We are looking among 12 crystals that contain cobalt for one with a basal-plane product of resistivity and mean free path of 6.4 ×10⁻¹⁶ Ω m², give or take 0.2 ×10⁻¹⁶ Ω m². Each candidate is calculated separately with PBEsol in VASP 6.6.1. Earlier calculations provide the volume per atom for every candidate, listed in the following table.

```
candidate          volume per atom (Å³)
CoNiCu2 (I-4m2)                  10.847
Co3Rh (R-3m)                     11.425
Co2Ru (CdI2 type)                11.480
Co3Cu (P-6m2)                    10.577
FeCo2Pd (P-6m2)                  11.824
CoCuSnBi (P3m1)                  18.309
HfCoNiSi2 (I-4m2)                13.101
Al3CoRu2 (P-3m1)                 12.609
FeCo (CsCl type)                 10.964
CoAg (P3m1)                      13.659
InCo2Ni (I4/mmm)                 12.529
AlCo (NiAs type)                 11.912
```

In earlier results for crystals that contain cobalt, the basal-plane product of resistivity and mean free path was mostly larger where the volume per atom was larger. This tells us which candidate to try next.

The first candidate is HfCoNiSi2, and its basal-plane product of resistivity and mean free path comes out as 13.3 ×10⁻¹⁶ Ω m². Above the target, so a smaller volume per atom is next: CoNiCu2 with 10.847 Å³. Result: 7.1 ×10⁻¹⁶ Ω m². A linear estimate through the last two points suggests a volume per atom near 10.593 Å³. Co3Cu, with 10.577 Å³, is the nearest candidate left, and it gives 6.4 ×10⁻¹⁶ Ω m². The search stops with this crystal, since it is the one we were looking for.